Progress on finding the biaxial strain in the (001) plane that gives PbTiO3 (P4mm) the wanted minimum direct gap

Using B3LYP in VASP 6.6.1, we searched for the biaxial strain in the (001) plane that brings the minimum direct gap of PbTiO3 (P4mm) to 4.2 eV, with a tolerance of 0.1 eV. We took the crystal structures as relaxed earlier with PBEsol. Our runs are restricted to -1, 0, +1 and +2 %, which means any answer must come from among these points.

We began at 0 % and obtained 3.8 eV.

Since the value was below the target and one run alone gave no indication of direction, we tried +2 % next and obtained 3.4 eV.

That step was in the wrong direction, and turning to the other side at −1 % gave 4.2 eV.

That is close enough to the target of 4.2 eV, and no further runs were needed.